**Searching crystals of space group Cmcm for a target formation energy**

For 11 crystals of space group Cmcm, r2SCAN calculations in VASP 6.6.1 determine the formation energy one crystal at a time until one matches -0.76 eV/atom within 0.10 eV/atom. Earlier calculations give the mean nearest-neighbour distance of each candidate, listed below.

| candidate | mean nearest-neighbour distance (Å) |
|---|---|
| Ti2Nb | 2.76 |
| Al2SiO5 | 1.77 |
| NaBBr4 | 2.19 |
| RbCuS2 | 2.49 |
| AgPbI3 | 3.12 |
| NaV2O5 | 1.80 |
| CsInSe | 3.07 |
| ZrPt | 2.77 |
| MgAl2 | 2.89 |
| CsLuCdS3 | 2.71 |
| Al3NiCuIr | 2.47 |

In earlier results, crystals of space group Cmcm whose mean nearest-neighbour distance is larger mostly show a formation energy that is higher. The choice of candidates relies on this. NaBBr4 comes first and gives a formation energy of -1.08 eV/atom. To raise the value, the next candidate is RbCuS2, with a larger mean nearest-neighbour distance of 2.49 Å. It gives -0.69 eV/atom. The result falls within the tolerance of the target, so this crystal is the one sought, found after two runs.